Which of 12 crystals that contain nitrogen has a band gap of 2.918 eV, within 0.100 eV? Candidates are calculated one at a time with HSE06@PBE in GPAW. Crystal structures come from a prior relaxation with LDA.

Known mean atomic mass for all candidates:

| candidate | structure | mean atomic mass (u) |
|---|---|---|
| YAlGa2N4 | Pm | 39 |
| Si3N4 | P31c | 20 |
| TaNO | P2_1/c | 70 |
| Y3Al2In3N8 | Cm | 49 |
| Hf3Ge3N8 | C2 | 62 |
| NaNO3 | R-3c | 17 |
| AlGaIn6N8 | P3m1 | 56 |
| SiGe5N8 | Pm | 36 |
| YAlGaN3 | Cm | 38 |
| Ga3AlN4 | P3m1 | 37 |
| Y3In5N8 | Cmm2 | 60 |
| Si2GeN4 | Pm | 26 |

Earlier results for crystals that contain nitrogen indicate that those with a higher mean atomic mass mostly have a smaller band gap, and the search uses this.

First, Si3N4 is calculated. Its band gap is 6.188 eV. The result lies above the target, so the search moves to a higher mean atomic mass. Y3In5N8, at 60 u, gives 2.059 eV. From a straight line through the last two runs, the target lies near a mean atomic mass of 52 u. Y3Al2In3N8 (49 u) is nearest among the rest and gives 2.654 eV. The linear estimate from the last two results is a mean atomic mass of about 44 u. The closest candidate left is YAlGa2N4, at 39 u, which gives 2.956 eV. The crystal therefore meets the target 2.918 eV, which completes the search.